One candidate at a time, PBE+D3(BJ) calculations in the unnamed plane-wave code give the minimum direct gap of 12 sheets that contain selenium, until one reaches 1.325 eV within 0.040 eV. The candidates and their mean nearest-neighbour distances, as found in earlier calculations, are these:

```
candidate	form	mean nearest-neighbour distance (Å)
WMoSe4	2 layers	2.5308
Zr3TiSe8	2 layers	2.5606
Nb2SeS3Br4	single layer	2.4299
Al2GaInTeSe3	2 layers	2.4976
InSe	turned 180°, Se over Se	2.6603
AgBiP2Se6	2 layers	2.3376
Ga6TeSe3S2	2 layers	2.4399
Ga2SeS	2 layers	2.3936
MoSe2	2 layers	2.5278
SnSe2	5 layers	2.7298
Nb2W3Se5S5	single layer	2.4669
Sb2Se3	single layer	2.7112
```

The choice of candidate follows a pattern seen earlier for sheets that contain selenium. Where the mean nearest-neighbour distance is larger, the minimum direct gap is mostly smaller.

1. We begin with Sb2Se3. Its minimum direct gap comes out as 0.862 eV.
2. The result is below the target. We turn to Zr3TiSe8, whose mean nearest-neighbour distance is smaller at 2.5606 Å, and obtain 0.451 eV.
3. Contrary to the expectation from its mean nearest-neighbour distance, Zr3TiSe8 is further from the target. We continue with this in mind. Since the value falls short of the target, AgBiP2Se6 follows, with a smaller mean nearest-neighbour distance of 2.3376 Å. It yields 1.446 eV.
4. The last two results, joined by a straight line, reach the target at a mean nearest-neighbour distance of about 2.3647 Å. Next comes Ga2SeS, the closest left at 2.3936 Å, which gives 1.779 eV.
5. For Ga2SeS the value went the wrong way, although the rule of thumb suggested otherwise. The mean nearest-neighbour distance alone does not decide the outcome. To lower the result, we choose Al2GaInTeSe3, whose mean nearest-neighbour distance of 2.4976 Å is larger. The calculation gives 1.561 eV.
6. The last value is too high. A larger mean nearest-neighbour distance points to WMoSe4, at 2.5308 Å, which gives 1.319 eV.

This crystal is therefore the one sought, and the search ends after six runs.